# Searching among crystals that contain phosphorus for a target effective hole mass

Which of these 13 crystals that contain phosphorus has an effective hole mass of 1.490 mₑ, give or take 0.030 mₑ? We work through them one by one with PBE runs in VASP. From earlier calculations we already know the minimum direct gap for every candidate. Here they are:

| candidate | minimum direct gap (eV) |
|---|---|
| Al3Ga2As3P2 (R3m) | 1.024 |
| AlGa2SbP2 (Imm2) | 0.678 |
| Al3B3PN5 (P3m1) | 1.055 |
| AlGa2In3P6 (Cm) | 0.839 |
| Mg3AsP (Cmme) | 0.673 |
| KSn3P3 (Pnma) | 1.126 |
| Ag3PS3 (R3c) | 1.776 |
| Al5GaSb4AsP (Pm) | 0.463 |
| Li5PS4Cl2 (Amm2) | 2.812 |
| Li4CuAgP2 (R3m) | 0.650 |
| Mg4PTe2Br (Pmm2) | 1.329 |
| Mn2PCl (R-3m) | 1.017 |
| Al3Ga3P5N (Pmm2) | 1.151 |

For crystals that contain phosphorus, past results show minimum direct gap and effective hole mass mostly rising together: a larger minimum direct gap, a larger effective hole mass. That steers the search.

We started with Ag3PS3. Its effective hole mass comes out at 0.670 mₑ. Too low, so we chose Li5PS4Cl2, with a larger minimum direct gap of 2.812 eV. It gives 1.496 mₑ. That matches 1.490 mₑ within the tolerance, so this is our crystal.